Which of 9 crystals of space group Imm2 had a minimum direct gap of 3.762 eV, to within 0.100 eV, was determined by calculating one candidate at a time with revPBE in SIESTA. The geometries used here came from an earlier relaxation with PBE.

The known values of mean atomic mass for the candidates were:

```
candidate   mean atomic mass (u)
BaHfAl2O6                   46.6
Zn2CdSeS2                   64.4
SrHfAl2O6                   41.6
YNbO4                       41.0
CaHfAl2O6                   36.9
Ga3AsP2                     57.7
Al4GaAs2P3                  42.0
Ga3In2AsP4                  63.8
HfAl2PbO6                   53.6
```

For crystals of space group Imm2, earlier results showed that the minimum direct gap was mostly smaller where the mean atomic mass was higher. The search made use of this.

Calculation began with Ga3In2AsP4, whose minimum direct gap came out at 0.886 eV. A result that low called for a lower mean atomic mass. The next candidate, SrHfAl2O6, with a mean atomic mass of 41.6 u, gave 4.121 eV. A straight line through the last two results put the target at a mean atomic mass of about 44.1 u. Of the remaining candidates, Al4GaAs2P3 (42.0 u) came nearest and gave 1.556 eV. The search was stopped at this point. Judged by the results and by the rule behind the search, the crystal sought should have had a mean atomic mass from 41.6 u to 42.0 u. None of the untried candidates lay within these bounds. The closest value recorded, 4.121 eV, belonged to SrHfAl2O6.